In this exercise we ask at which share of In replaced by Sc the formation energy of GaIn3O6 (R3) reaches -1.753 eV/atom, within 0.070 eV/atom. We answer the question with PBEsol calculations in VASP. The calculations in this exercise can only be run at the following settings: 0, 33.3, 66.7 and 100 %.

The first calculation, at 33.3 %, yields -2.197 eV/atom. This is too low, and from a single run we cannot tell which way to go, so we make a second run at 66.7 %. It gives -2.682 eV/atom. A linear estimate from the last two runs puts the target at roughly 3 %. The nearest setting available is 0 %, which gives -1.716 eV/atom. This result is within the tolerance, which completes the search.